The search covers 13 crystals that contain cobalt. The goal is a density of 7.604 g/cm³, within 0.100 g/cm³. Each candidate is calculated in turn with PBE in GPAW 26.7.0.

The mean atomic mass of each candidate is listed below. These values are already known.

| candidate | structure | mean atomic mass (u) |
|---|---|---|
| CoIr2Si6 | Immm | 67.99 |
| AlCo2Mo | Heusler | 60.20 |
| HfAl3Co4 | Im-3m | 61.90 |
| La2TiCoO6 | Fm-3m | 48.06 |
| TiVCo2Si2 | P2_1/m | 45.47 |
| CoCuSeO | R3m | 54.36 |
| LaYCo4P4 | C2/m | 58.74 |
| FeCo | R-3m | 57.39 |
| Al2CoRu | P4/mmm | 53.49 |
| VCoCu | I4mm | 57.81 |
| MgCoSn2H6 | Amm2 | 32.67 |
| MnCo | CsCl type | 56.94 |
| CoF3 | R-3c | 28.98 |

Among crystals that contain cobalt, those with a higher mean atomic mass mostly have a higher density. Earlier results show this. The search uses it.

The search starts with CoF3. The result is 3.931 g/cm³.

That is too low. The next candidate has a higher mean atomic mass. It is LaYCo4P4, at 58.74 u, and it gives 6.632 g/cm³.

Since this falls short of the target, the search moves to a higher mean atomic mass. CoIr2Si6 has 67.99 u and gives 7.674 g/cm³.

This crystal is the one sought. No further candidates need checking.